## Target Debye temperature of Ni (fcc): scan over share of Ni replaced by Pd

The question was at which share of Ni replaced by Pd the Debye temperature of Ni (fcc) would come to 274.15 K, with a tolerance of 10.00 K. Calculations with MEAM in LAMMPS were used to answer it. The available settings were 0, 25, 50, 75 and 100 %, and no runs were made at other values.

Starting at 50 %, the calculation returned 356.59 K. The value was above the target. Since a single run gave no direction, we tried 100 % next, which gave 279.28 K. That result was close enough to 274.15 K, so the search stopped after two runs.